Using UPET 0.3.1 with PET-OMat-S, the workflow calculates the density of 11 crystals of two elements one by one until it finds a value of 4.2 g/cm³, within 0.4 g/cm³.

For all candidates the mean atomic mass is known in advance, as the following table shows.

| candidate | structure | mean atomic mass (u) |
|---|---|---|
| Zr3Hf | Pmmm | 113.04 |
| LaAg | CsCl type | 123.39 |
| MgTe | wurtzite | 75.95 |
| GaSi3 | Fm-3m | 38.49 |
| HfSe | NiAs type | 128.73 |
| Ge9Sn | Imm2 | 77.24 |
| TiTa | P3m1 | 114.41 |
| HfO2 | Pbca | 70.16 |
| FeAu7 | Im-3m | 179.33 |
| AlAu2 | I4/mmm | 140.31 |
| MnNi4 | I4/mmm | 57.94 |

Earlier results for crystals of two elements indicate that a higher mean atomic mass mostly goes with a higher density, and the workflow uses this to choose among the candidates. For MnNi4, the first crystal calculated, the density is 8.9 g/cm³. Since the result lies above the target, a crystal with a lower mean atomic mass is taken next: GaSi3, at 38.49 u, which gives 4.0 g/cm³. This crystal is therefore the one the search was looking for, and the search ends after two runs.